The question is which of 9 crystals of two elements reaches a volume per atom of 29.30 Å³, with a tolerance of 0.60 Å³. Candidates are calculated individually with PBE+rVV10 in VASP. Known values of mean atomic mass for all candidates are listed here.

| candidate | structure | mean atomic mass (u) |
|---|---|---|
| PtS2 | CdI2 type | 86.40 |
| GaN | wurtzite | 41.87 |
| PbSe | rock salt | 143.09 |
| FeI2 | CdI2 type | 103.21 |
| CdO | rock salt | 64.20 |
| InAs | zinc blende | 94.87 |
| TaSe2 | CdI2 type | 112.96 |
| GaP | wurtzite | 50.35 |
| HfS2 | CdI2 type | 80.87 |

Among crystals of two elements, a higher mean atomic mass has mostly gone with a larger volume per atom in earlier results. The choice of candidates follows this trend. The first calculation, for HfS2, yields a volume per atom of 22.66 Å³. The result is too low, so the next candidate has a higher mean atomic mass: TaSe2, at 112.96 u. It gives 22.17 Å³. Against the trend, TaSe2 moves the result away from the target. The search continues, with mean atomic mass treated as a guide rather than a rule. To bring the value up, PbSe is calculated next, with a higher mean atomic mass of 143.09 u. It yields 29.43 Å³. This is within the tolerance. The search ends after three runs with this crystal.